At what biaxial strain in the (001) plane does the mean nearest-neighbour distance of Si3Sn (P-4m2) come to 2.4523 Å, to within 0.0030 Å? I looked for it with PBE, run in VASP. The settings available to me are -3, -1.5, 0, +1.5 and +3 %, and nothing in between.

The first run, at −1.5 %, gives 2.4376 Å.

Right now the value is too low. Since stretching a crystal usually moves its atoms apart, I moved to 0 %. The value there is 2.4539 Å.

That is close enough to the target of 2.4523 Å, and I stopped there.